At which strain along [0001] under uniaxial stress does Y2SeO2 (P-3m1) reach a band gap of 2.026 eV, within 0.010 eV? Runs with PBEsol in GPAW answer this. We can compute at -2, -1, 0, +1 and +2 %, and at no setting in between.

At +2 % the result is 1.874 eV. Starting at an end of the range gave a value that was too low. That leaves settings on one side only. The next run uses 0 % and gives 2.021 eV. The target is met within tolerance after two runs. No further runs.